Which of 11 crystals of two elements has a maximum zone-centre phonon frequency without LO shift of 346.1 cm⁻¹, within 20.0 cm⁻¹? We calculate the maximum zone-centre phonon frequency without LO shift one candidate at a time with vdW-DF-cx in VASP 6.6.1. From earlier calculations, the candidates have the following values of mean nearest-neighbour distance.

```
candidate         mean nearest-neighbour distance (Å)
AlCo (CsCl type)                                 2.45
NiTe (NiAs type)                                 2.63
AlFe (CsCl type)                                 2.47
TaB2 (P6/mmm)                                    2.00
TaRu (CsCl type)                                 2.72
NbMo (CsCl type)                                 2.78
VN (WC type)                                     2.05
SiS2 (CdI2 type)                                 2.31
NbN (WC type)                                    2.22
WSe2 (P6_3/mmc)                                  2.54
InTe (rock salt)                                 3.09
```

Since earlier results for crystals of two elements mostly pair a larger mean nearest-neighbour distance with a lower maximum zone-centre phonon frequency without LO shift, we choose candidates accordingly.

The first candidate is NbN, with a maximum zone-centre phonon frequency without LO shift of 551.7 cm⁻¹. The value is above the target. The next candidate should have a larger mean nearest-neighbour distance. WSe2 has 2.54 Å, and it gives 304.0 cm⁻¹. Drawing a straight line through the latest two results gives a mean nearest-neighbour distance of about 2.49 Å. We calculate AlFe (2.47 Å) and obtain 356.6 cm⁻¹. This crystal fits the search, and no further candidates need to be checked.